Search over share of Se replaced by S for a chosen volume per atom of InSe (R3m)

The volume per atom of InSe (R3m) was to be brought to 27.962 Å³, within 0.200 Å³, by choosing the share of Se replaced by S. Each run used MACE-MPA-0+D3(BJ) in MACE. Runs were possible only at 0, 25, 50, 75 and 100 %.

The search started at 0 %, which gave 30.184 Å³.
The search opened at an extreme setting. The value there exceeded the target, so the next run moved inward to 50 %, which yielded 28.720 Å³.
A straight line through the last two runs reached the target at about 76 %. The nearest available setting, 75 %, gave 27.874 Å³.
This was within the tolerance, and the search for 27.962 Å³ ended after three runs.